Matching a wanted static permittivity within a set of crystals that contain sulfur

Here we have 12 crystals that contain sulfur. We want one whose static permittivity is 16.7, give or take 0.6. The runs use PBE+D3(BJ) in VASP 6.6.1, one candidate at a time.

We already have the band gap for all candidates from earlier calculations. They are listed below.

| candidate | structure | band gap (eV) |
|---|---|---|
| AlPS4 | P-42c | 2.4 |
| MoS2 | R3m | 0.8 |
| Al4SeS3 | P3m1 | 1.3 |
| MoSeS | P6_3mc | 0.7 |
| HfS2 | CdI2 type | 0.9 |
| NbS2Br2 | C2/m | 1.3 |
| Al2SeS | P-3m1 | 1.2 |
| PtSnS4 | P-3m1 | 0.6 |
| MoSeS | R3m | 0.7 |
| ZrSn2S6 | P-3m1 | 0.9 |
| BeSnS2 | Cm | 1.3 |
| WS2 | P6_3/mmc | 0.9 |

Earlier results hold a useful hint for crystals that contain sulfur. Those with a larger band gap tend to have a lower static permittivity. So the band gap guides the search.

1. The search begins with NbS2Br2, which gives 6.9.
2. This lies below the target. So we move to a smaller band gap. MoSeS (P6_3mc) has 0.7 eV and gives 14.1.
3. The value is below the target. Next comes PtSnS4, whose band gap is smaller at 0.6 eV. The result is 16.6.

So this is the crystal we were looking for.